### Finding a crystal with a wanted effective electron mass among crystals of four elements

Using mBJ in VASP, we will calculate the effective electron mass of 9 crystals of four elements one by one until we find one at 1.1 mₑ, allowing a deviation of 0.1 mₑ. Before these calculations, the crystal structures had been relaxed with PBEsol.

Earlier calculations give the minimum direct gap of each candidate, listed in the table below.

```
candidate   structure  minimum direct gap (eV)
Zn2CdSe2S       I-4m2                      2.6
SrCaZr2O6      P4/mmm                      4.7
AlGaIn2N4         R3m                      1.3
CaZn2SeS2        P3m1                      3.3
Sc2AlBiO6          Cm                      3.0
Al2GaIn2N5        R3m                      1.7
Ba2Na2H3F3      P-4m2                      5.2
Mg3In2GeO8         Cm                      3.9
Ba2SrTi3O9       Amm2                      3.2
```

For crystals of four elements, earlier results show a common pattern: when the minimum direct gap is larger, the effective electron mass is mostly larger as well. Let's use that to pick candidates. We begin with Al2GaIn2N5. Its calculated effective electron mass is 0.2 mₑ. That falls short, so the next candidate is Ba2Na2H3F3, with a larger minimum direct gap of 5.2 eV. Its result is 1.1 mₑ. This crystal matches the target, which ends the search after two runs.